# Finding the biaxial strain in the (0001) plane at which BiSbTe2S (R3m) reaches a set density

Aim of these runs: find the biaxial strain in the (0001) plane at which the density of BiSbTe2S (R3m) comes to 6.859 g/cm³ within 0.010 g/cm³. Method: PBE+D3(BJ), program: VASP 6.6.1. My calculations are restricted to -2, -1, 0, +1 and +2 %, so the answer has to come from those runs.

I start at 0 %, which gives 6.978 g/cm³.

The last result is too high, and stretching a crystal usually lowers its density. I therefore chose +1 % as the next setting. Result: 6.919 g/cm³.

A straight line through the last two runs reaches the target at about +2.0 %. The nearest available setting is +2 %, which gives 6.865 g/cm³.

That is inside the tolerance, and I need no further runs.